**A target ionisation energy among films with (001) faces that contain fluorine**

The aim here is to find, among 12 films with (001) faces that contain fluorine, one with an ionisation energy of 6.242 eV to within 0.200 eV. Each candidate is calculated in turn using HSE06 in VASP 6.6.1. The geometries were taken from an earlier relaxation carried out with PBEsol. Earlier calculations give the band gap of each candidate, as listed below.

| candidate | crystal structure | film | band gap (eV) |
|---|---|---|---|
| Rb2CaH3F(001) | – | 15 Å, F at the surface | 3.72 |
| NaAsF6(001) | Fm-3m | 4.0 Å | 7.85 |
| Li4NF(001) | I4_1/a | 9.8 Å | 1.61 |
| NaAsHF5(001) | – | 8 Å, H at the surface | 7.52 |
| CrF2(001) | P2_1/c | 11.8 Å | 1.38 |
| KF(001) | rock salt | 21.3 Å | 6.74 |
| CdPbF4(001) | – | 8 Å, Cd at the surface | 5.21 |
| SnPbF4(001) | – | 8 Å, Sn at the surface | 4.95 |
| SiGe2F(001) | – | 10 Å, H-capped, F at the surface | 1.40 |
| NaAsBrF5(001) | – | 8 Å, Br at the surface | 4.50 |
| SnF2(001) | P4_12_12 | 10.2 Å | 3.93 |
| NaAsClF5(001) | – | 8 Å, Cl at the surface | 5.44 |

Earlier work on films with (001) faces that contain fluorine suggests a helpful rule for them: where the band gap is larger, the ionisation energy is mostly higher as well. This guides the choice.

We begin with SnPbF4(001), whose ionisation energy comes out as 7.090 eV.

That is too high, so we turn to a crystal with a smaller band gap: SnF2(001), whose band gap is 3.93 eV. It gives 6.149 eV.

That makes it the crystal the search was after, and it ends after two runs.